The question is which of 11 crystals of two elements has a density of 12.143 g/cm³, within 0.500 g/cm³. The density is calculated for one candidate at a time with PBEsol in GPAW 26.7.0. For all candidates the mean atomic mass is known in advance, as shown in the following table.

```
candidate         mean atomic mass (u)
NiHg (CsCl type)                 129.6
Li5Zn2 (R-3m)                     23.6
CuSe (P4_2/mmc)                   71.3
MgAl (Imma)                       25.6
PdTe2 (Pa-3)                     120.5
CaZn5 (P6/mmm)                    61.2
PtIr (P-3m1)                     193.7
IrSe2 (Pa-3)                     116.7
Hf4Sn3 (P6/mmm)                  152.9
HfZn (CsCl type)                 121.9
Cs2S3 (Cmc2_1)                    72.4
```

Among crystals of two elements, earlier results indicate that a higher mean atomic mass usually goes with a higher density. That trend is used to guide the search.

Starting with Li5Zn2, the calculation gives 2.493 g/cm³.

As the result lies below the target, the search continues with IrSe2, where the mean atomic mass is higher at 116.7 u, and obtains 10.724 g/cm³.

Drawing a straight line through the two most recent results suggests a mean atomic mass near 132.8 u, so the next candidate is NiHg, with 129.6 u, which yields 14.502 g/cm³.

From a straight line through the last two points, the target should lie at a mean atomic mass of around 121.5 u. HfZn, at 121.9 u, is the closest of those left and gives 11.709 g/cm³.

That matches the target of 12.143 g/cm³, and the search ends after four runs.